At which biaxial strain in the (0001) plane does the maximum zone-centre phonon frequency without LO shift of AlInSbAs (R3m) reach 348.74 cm⁻¹, within 0.80 cm⁻¹? To answer this, we ran PET-OMAD-S calculations in UPET. Runs exist for -3.6, -2.4, -1.2 and 0 % and for no other settings.

At 0 %, the first result is 339.46 cm⁻¹. At the end of the range, the first run gave a value that is too low. That leaves settings on one side only. Next is -1.2 %, which gives 342.96 cm⁻¹.

Drawing a straight line through the last two results puts the target near -3.2 %. The nearest setting we can use is -3.6 %, with a result of 351.41 cm⁻¹. From the last two runs, a linear estimate gives roughly -2.8 %. The next run is at -2.4 %, the nearest available, and gives 347.24 cm⁻¹. Between the neighbouring settings -3.6 % and -2.4 % the result passes the target of 348.74 cm⁻¹, but both miss it by more than the tolerance. So no setting fits. The closest one is -2.4 %, with 347.24 cm⁻¹, and a straight line between the two results crosses the target at about -2.8 %.